### Candidates from films with (010) faces for a required electron affinity

Which of 11 films with (010) faces has an electron affinity of 4.672 eV, within 0.100 eV? The electron affinity is calculated with PBEsol in SIESTA 5.4.2, one candidate at a time. The crystal structures used here come from relaxations done with r2SCAN. The candidates and their band gaps, known from earlier runs:

| candidate | crystal structure | film | band gap (eV) |
|---|---|---|---|
| Sc2AlIn3N6(010) | C2/m | 14.4 Å | 0.4 |
| ScInN2(010) | Pmc2_1 | 12.2 Å | 1.2 |
| Zn5TeSeS3(010) | Imm2 | 5.9 Å | 1.6 |
| TaAsO(010) | P2_1/c | 5.6 Å | 0.2 |
| LaLuY2O6(010) | Cm | 5.5 Å | 2.8 |
| AlGaIn2P4(010) | Cm | 6.0 Å | 0.6 |
| AlGa2As2P(010) | Cm | 5.9 Å | 0.4 |
| BaNiF4(010) | Cmc2_1 | 7.2 Å | 0.6 |
| BaSnS2(010) | P2_1/c | 18.1 Å | 1.8 |
| Nb2O5(010) | Pmmn | 12.8 Å | 1.2 |
| Zn2CdHg2Te5(010) | Imm2 | 4.5 Å | 1.9 |

Guide for the search: among films with (010) faces, the band gap and the electron affinity have mostly moved in opposite directions in earlier results, a larger band gap going with a smaller electron affinity. The first crystal calculated is Nb2O5(010), giving 4.510 eV. Since the last result is too low, tried AlGaIn2P4(010) (a smaller band gap, 0.6 eV) and got 4.766 eV. This crystal meets the target of 4.672 eV. Search ended after two runs.